Calculations with UPET, using PET-MAD-S 1.6, are employed to determine the strain along [001] under uniaxial stress at which the uniaxial stress of Zn2GeSnO6 (C2/m) equals 2.1 GPa to within 0.5 GPa. Calculations are, however, available only at -2, -1, +1 and +2 %, so the answer must be drawn from these settings alone.

Starting at +2 %, one obtains 4.5 GPa. It is known that more stretching needs more tensile stress. As the result obtained so far is too high, the search moves accordingly to −1 %, where the value is −2.7 GPa. Drawing a straight line through the two most recent results, one expects the target at roughly +1.0 %. At +1 %, the nearest available setting, the value is 2.3 GPa. This falls within the tolerance, and the search concludes after three runs.